**Finding the share of Zn replaced by Mg that gives ZnO (rock salt) a chosen mean nearest-neighbour distance**

The goal here is to find the share of Zn replaced by Mg at which ZnO (rock salt) has a mean nearest-neighbour distance of 2.1313 Å, within 0.0020 Å. We answer this with MACE-MPA-0+D3(BJ), using MACE. Calculations are available at 0, 25, 50, 75 and 100 % and at no other settings.

At 75 %, the first run gives a value of 2.1181 Å. That is too low. To find out which way to move, a second run at 50 % is needed. It gives 2.1304 Å. That is close enough to 2.1313 Å, and no further runs are needed.